Goal: find, among 11 crystals that contain tantalum, a crystal whose formation energy is -1.611 eV/atom give or take 0.050 eV/atom. Method: optB88-vdW, code: CP2K 2026.2, one crystal per run. Earlier calculations give the mean nearest-neighbour distance for each candidate, as listed below.

```
candidate  structure  mean nearest-neighbour distance (Å)
TaAs       rock salt                                 2.64
ZrTa2N3        P-3m1                                 2.21
TiTa2VC2          Pm                                 2.10
TaW2N3           R32                                 2.21
Na2TaNbS6         R3                                 2.41
TaNbC2        P4/mmm                                 2.24
TiTa2N3          P-6                                 2.07
TaRu       CsCl type                                 2.74
Ta4W5          P-3m1                                 2.75
TaS2       CdI2 type                                 2.48
TaNbC2         P-6m2                                 2.24
```

A useful guide for crystals that contain tantalum: in earlier results, a larger mean nearest-neighbour distance mostly came with a higher formation energy. We choose candidates with this in mind. First up is TaNbC2 (P-6m2), with a result of -0.608 eV/atom. Too high. The next candidate is TiTa2N3, with a smaller mean nearest-neighbour distance of 2.07 Å, and it gives -1.597 eV/atom. With -1.597 eV/atom, TiTa2N3 meets the target of -1.611 eV/atom, so we stop here after two runs.